### How the biaxial strain in the (001) plane must be set to reach the wanted volume per atom in DyPtBi (half-Heusler)

Find the biaxial strain in the (001) plane that brings the volume per atom of DyPtBi (half-Heusler) to 25.749 Å³ within 0.020 Å³. Calculations use PBE in the unnamed code. Restrict the search to -1, -0.5, 0, +0.5 and +1 %, since these are the only settings at which runs can be carried out.

At 0 % the result is 25.957 Å³.

At present the value is too high. It is known that stretching a crystal usually gives it more volume, so the search moves to −1 %. This gives 25.748 Å³. That is close enough to the target, so we stop here.